The task here is to find, among 12 crystals of space group Pm, a crystal whose minimum direct gap is 2.38 eV within 0.08 eV. Each candidate is calculated in turn with LDA in SIESTA. We begin from the volume per atom of the candidates, taken from earlier calculations and given in the table that follows.

```
candidate    volume per atom (Å³)
Cd6HgPbSe8                  28.70
MgZn3Cd4O8                  13.28
Al3Ga2InP6                  20.83
Al3Ga2InAs6                 23.27
In4Te2SeS                   30.71
Al3Ga2InN6                  11.28
Ta3NbO10                    13.47
Ga8Te3Se3S2                 24.85
MgCdSn2O4                   15.96
Al3Ga2InSb6                 29.28
ZrHf3Se3S5                  21.45
Be3CdO4                      9.10
```

For crystals of space group Pm, earlier results indicate that the minimum direct gap is mostly smaller where the volume per atom is larger. The choice of candidates follows this trend. We begin with Cd6HgPbSe8, whose minimum direct gap comes out at 0.87 eV. This is too low, so the next candidate should have a smaller volume per atom. We take Ta3NbO10, with a volume per atom of 13.47 Å³, and obtain 2.36 eV. This is close enough to the target of 2.38 eV, so this is the crystal we set out to find.